The question was which of 14 crystals that contain sulfur comes to a band gap of 2.369 eV, within 0.100 eV. I calculated the band gap one candidate at a time with TASK in VASP 6.6.1. I should add that the structures used here had already been relaxed with HSE06. For every candidate the mean atomic mass was already available, as the table below shows.

| candidate | mean atomic mass (u) |
|---|---|
| Zn6SeS5 (P-62m) | 52.6 |
| SnS2 (Fd-3m) | 60.9 |
| MgGeS3 (R-3) | 38.6 |
| Ca2Pb2BiSbS (I4mm) | 122.5 |
| Ca2Mg4Se3S3 (P2/m) | 42.5 |
| CaAg2S2 (P-3m1) | 64.0 |
| In2Cu2TeS3 (C2) | 72.6 |
| Cd6SeS5 (P-62m) | 76.1 |
| CdHgS2 (Pna2_1) | 94.3 |
| Al3GaCd4As4S4 (R3m) | 64.3 |
| K2S3 (Cmc2_1) | 34.9 |
| BaCa2PbBiSbS (I4mm) | 112.5 |
| GaCdCuS3 (Cm) | 57.0 |
| ZnS (P6_3mc) | 48.7 |

Since earlier results for crystals that contain sulfur show that a higher mean atomic mass mostly comes with a smaller band gap, I let this guide the choice. The search began with SnS2, at 2.127 eV. Since the result was below the target, I moved to Zn6SeS5, with a lower mean atomic mass of 52.6 u, and got 1.350 eV. The result for Zn6SeS5 moved away from the target, against the rule of thumb, so the mean atomic mass is clearly not all that counts. I carried on with the search from there. Being too low, the result pointed to a crystal with a lower mean atomic mass. That was K2S3, at 34.9 u, with a result of 2.335 eV. That makes this crystal the one being looked for, and the search stops here.